**Selection of a crystal by longitudinal speed of sound among crystals of three elements**

This section searches 11 crystals of three elements for a longitudinal speed of sound of 3.793 km/s, within 0.200 km/s. Calculations are done individually with UPET 0.3.1, using PET-OMat-S. For all candidates the mean atomic mass is available in advance:

| candidate | mean atomic mass (u) |
|---|---|
| Ni3Ag4Rh (R3m) | 89 |
| CaHgSn2 (P4/mmm) | 120 |
| Al3CoCu (P3m1) | 41 |
| TiNbSi2 (Pmm2) | 49 |
| LiIn2Pt (Heusler) | 108 |
| CdZnS2 (P-4m2) | 60 |
| InCuSn (P3m1) | 99 |
| MoSiGe (Cmmm) | 66 |
| Ta5CrC6 (C2/m) | 86 |
| Na2VF6 (P-31m) | 23 |
| YZnCu (Imm2) | 73 |

For crystals of three elements, earlier results indicate that a higher mean atomic mass mostly goes with a lower longitudinal speed of sound. The next candidate is chosen on this basis.

The search starts with MoSiGe, which gives 6.962 km/s.

Above target. Next is CaHgSn2, with a higher mean atomic mass (120 u). Result: 2.840 km/s.

A straight line through the last two results puts the target at a mean atomic mass of about 108 u. Of the remaining candidates, LiIn2Pt comes nearest (108 u), and it gives 3.537 km/s.

A linear estimate from the last two results gives a mean atomic mass of roughly 104 u. The closest remaining candidate is InCuSn (99 u), with a result of 2.777 km/s.

The result for InCuSn moved away from the target, contrary to the rule of thumb, so the mean atomic mass is not the only factor. The search continues. Since the value is below the target, YZnCu is chosen next for its lower mean atomic mass of 73 u. It yields 3.874 km/s.

The result matches the target, which identifies this crystal as the one sought and ends the search.